**Finding the biaxial strain in the (100) plane that gives MgZnHg3Te5 (Imm2) a chosen mean nearest-neighbour distance**

At which biaxial strain in the (100) plane does the mean nearest-neighbour distance of MgZnHg3Te5 (Imm2) reach 2.7423 Å, within 0.0020 Å? Calculations with PBEsol in VASP 6.6.1 answer this. For this question the available settings are -1.5, -0.75, 0, +0.75 and +1.5 %. No other values can be computed.

A first run is made at 0 %. It gives 2.7581 Å.

It is known that stretching a crystal usually moves its atoms apart. As the value obtained so far is too high, the search moves to -1.5 %, and the result there is 2.7416 Å.

Since this falls within the tolerance, the search is complete after two runs.

Between the runs, the value would equal 2.7423 Å at roughly -1.436 %.